Strain along [100] under uniaxial stress as a route to a target volume per atom in Si2Ge (C2/m)

Task: find the strain along [100] under uniaxial stress that gives Si2Ge (C2/m) a volume per atom of 21.14 Å³, within 0.02 Å³. The answer comes from Tersoff calculations done in LAMMPS. The search is limited to the settings 0, +1.2, +2.4 and +3.6 %, since runs are possible there and nowhere else.

A first run at +3.6 % gives 21.30 Å³.

So far the result is too high. It is known that stretching a crystal usually gives it more volume. This points to +2.4 % as the next setting, which gives 21.15 Å³.

That lies within the tolerance around the target of 21.14 Å³. The search stops here.